The target is a lattice parameter c of 13.8310 Å for Lu2YScO6 (R32), within 0.0400 Å. The setting to vary is the pressure. Each run uses PBE in CP2K 2026.2. The search is limited to the settings 0, 3, 6 and 12 GPa.

At 0 GPa, the first run yields 14.5795 Å. The value so far is too high. We know that pressure usually shortens the lattice parameters. The next setting is therefore 6 GPa. It gives 14.1797 Å.

A straight line through the last two runs reaches the target at about 11.2 GPa. The nearest available setting is 12 GPa. It gives 13.8467 Å. That lies within the tolerance. The search took three runs.

The table lists every run described above, in the order in which it was made.

| pressure (GPa) | c (Å) |
|---|---|
| 0 | 14.5795 |
| 6 | 14.1797 |
| 12 | 13.8467 |